Here the biaxial strain in the (010) plane serves as the setting to be tuned. The goal is a volume per atom of 9.804 Å³ for H4C9N2O (C2/m), within 0.030 Å³, as calculated with r2SCAN+rVV10 in the unnamed code. The calculations are available only at the following settings: -2, -1, 0, +1 and +2 %.

The first run, at 0 %, gives 9.468 Å³. The value obtained so far was too low. It is known that stretching a crystal usually gives it more volume. The next run therefore used +2 %, on the side this points to. It gave 9.824 Å³. This value is within the tolerance. The search ends after two runs. The setting for exactly 9.804 Å³, interpolated between the runs, is about +1.89 %.